**Searching arsenic-doped crystals that contain selenium for a target substitution energy**

I look among 12 arsenic-doped crystals that contain selenium for one with a substitution energy of 0.459 eV within 0.070 eV, calculating each candidate in turn with PET-MAD-S 1.6+D3(BJ) in UPET. The table gives the distance to the site's neighbours of each candidate, taken from earlier calculations.

| candidate | crystal structure | defect | mean distance to neighbours (Å) |
|---|---|---|---|
| Ga2TeSe | R3m | As-doped, −1% biaxial strain in the (0001) plane, cell of 28 atoms | 2.4007 |
| Mo2TeSe3 | P3m1 | As-doped, −3% biaxial strain in the (0001) plane, cell of 24 atoms | 2.5375 |
| WMoSe2S2 | P3m1 | As-doped, cell of 24 atoms | 2.5375 |
| ZrHfSeS3 | P3m1 | As-doped, cell of 24 atoms | 2.6592 |
| Zr2HfSe4S2 | P3m1 | As-doped, cell of 36 atoms | 2.6470 |
| HfSnSeS3 | P3m1 | As-doped, cell of 24 atoms | 2.6511 |
| GeSeS | P3m1 | As-doped, cell of 27 atoms | 2.5035 |
| ZrHfSe2S2 | P-3m1 | As-doped, cell of 24 atoms | 2.6240 |
| Cd6Se5S | P3m1 | As-doped, cell of 36 atoms | 2.5505 |
| MoSe2 | R3m | As-doped, cell of 36 atoms | 2.5445 |
| Mo4Se7S | P3m1 | As-doped, cell of 36 atoms | 2.5453 |
| Cu3PSe4 | I-42m | As-doped, cell of 32 atoms | 2.4160 |

In earlier results for arsenic-doped crystals that contain selenium, the substitution energy mostly rises with the distance to the site's neighbours, so a larger distance to the site's neighbours points to a higher substitution energy. I picked candidates on that basis.

1. I start with As-doped Mo4Se7S, whose substitution energy comes out at 1.032 eV.
2. The result is too high. I move to a smaller distance to the site's neighbours and try As-doped GeSeS (2.5035 Å), which gives 1.582 eV.
3. Contrary to the rule of thumb, As-doped GeSeS took the value further from the target. The distance to the site's neighbours clearly does not decide everything, and I go on. To bring the value down, I pick As-doped Ga2TeSe, with a smaller distance to the site's neighbours (2.4007 Å), and get 0.476 eV.

With this result, the search is complete. This is the crystal I was after.